# Searching crystals of four elements for a given effective electron mass

The task is to pick, from 9 crystals of four elements, a crystal whose effective electron mass is 0.97 mₑ, within 0.03 mₑ. The effective electron mass is computed with revTPSS in VASP, one candidate after another. For the structures themselves, a relaxation with PBE was done first, and these calculations start from it. From earlier calculations, the minimum direct gap of each candidate is already known:

| candidate | structure | minimum direct gap (eV) |
|---|---|---|
| Sn3PO4F3 | R3 | 4.13 |
| TaAlSi2O8 | I-4m2 | 4.31 |
| La2LuYO6 | P3m1 | 3.66 |
| Sr3Zr2HfO9 | P-3m1 | 3.73 |
| AlGaSbAs | R3m | 0.46 |
| Sc3GaInN5 | R3m | 1.78 |
| Li2GeTeO6 | R3 | 2.02 |
| LaYAl2O6 | P-3m1 | 3.63 |
| NaZr2BiO6 | P4mm | 2.86 |

Among crystals of four elements, the earlier results show a trend: a larger minimum direct gap mostly comes with a larger effective electron mass. This tells us where to look.

Starting with AlGaSbAs, the calculated effective electron mass is 0.08 mₑ. That falls short, so the next candidate is NaZr2BiO6, with a larger minimum direct gap of 2.86 eV. Its result is 0.97 mₑ. So this is the one, and the search ends after two runs.